This search asks which of 11 films with (110) faces reaches a work function of 3.84 eV, with a tolerance of 0.07 eV. The calculations use PBEsol in GPAW 26.7.0 and treat the candidates one by one. The mean nearest-neighbour distance of each candidate is already known from earlier calculations, and the table below lists it.

```
candidate,crystal structure,film,mean nearest-neighbour distance (Å)
CdO(110),rock salt,11.7 Å,2.2885
SrSi2(110),I4_1/amd,4.7 Å,2.5985
TiZn(110),–,"9 Å, Zn at the surface",2.6900
ScAl(110),CsCl type,11.8 Å,2.8851
Fe3Si(110),Fm-3m,5.9 Å,2.3908
MgAu(110),CsCl type,20.8 Å,2.8078
HfOs(110),CsCl type,9.1 Å,2.7299
LiGa2Ir(110),Heusler,10.6 Å,2.5617
LiPd2Ge(110),Heusler,8.5 Å,2.5276
AlPt(110),CsCl type,10.8 Å,2.5918
Ba3Sr(110),Fm-3m,13.7 Å,4.1171
```

We can let earlier results guide the search. Among films with (110) faces, those with a larger mean nearest-neighbour distance have mostly shown a smaller work function.

1. The first candidate is AlPt(110), and the calculation gives a work function of 4.83 eV.
2. Since the result is too high, the next candidate should have a larger mean nearest-neighbour distance. ScAl(110), at 2.8851 Å, gives 3.83 eV.

This crystal therefore meets the target of 3.84 eV within the tolerance, and the search stops after two runs.